The goal is a crystal with a volume per atom of 13.34 Å³, within 0.50 Å³. The candidates are 10 crystals that contain sulfur. We compute them one after another with PET-OMAD-S in UPET. The mean atomic mass is already known for every candidate, as listed below.

```
candidate	structure	mean atomic mass (u)
Hg4Te2SeS	R3m	146.07
Nb4PC2S	P-6m2	57.34
Cd8TeSe3S4	Pm	87.00
Zn3Cd2S5	R3m	58.13
Hf3Sb2S3	P-62m	109.40
ZnHg3Se2S2	Pmm2	111.15
ZnIn4As4S	R3m	85.64
AgGaS2	Pmn2_1	60.43
LiCuS	half-Heusler	34.18
Cu12As4S13	I-43m	51.00
```

In earlier results for crystals that contain sulfur, a higher mean atomic mass usually accompanies a larger volume per atom. Candidates are chosen with this in mind.

1. Hg4Te2SeS is calculated first. The result is 30.75 Å³.
2. Since the value is above the target, we try LiCuS, with a lower mean atomic mass of 34.18 u. This gives 13.65 Å³.

With this result inside the tolerance, the search identifies this crystal and stops.